**Locating a prescribed effective electron mass among crystals of space group P3m1**

Among 8 crystals of space group P3m1, a crystal is sought whose effective electron mass lies within 0.003 mₑ of 0.107 mₑ. The effective electron mass is obtained candidate by candidate from PBE calculations in VASP. The structures used here were relaxed beforehand with PBEsol. Earlier calculations provide the minimum direct gap for every candidate, as set out in the following table.

```
candidate	minimum direct gap (eV)
InBN2	0.841
Zn2Cd2SeS3	0.899
Zn2CdHgS4	0.797
In6AsP5	0.356
GaBP2	1.027
Mg2HgS3	0.744
SiPbC2	0.746
Zn2HgS3	0.441
```

Earlier results for crystals of space group P3m1 show that those with a larger minimum direct gap mostly have a larger effective electron mass, and this guides the choice of candidates. The search started from Mg2HgS3, for which the calculated effective electron mass is 0.159 mₑ. Because the result is too high, a candidate with a smaller minimum direct gap followed, namely Zn2HgS3 with 0.441 eV. The calculated value is 0.107 mₑ. The result matches the target of 0.107 mₑ, so this is the crystal that was looked for.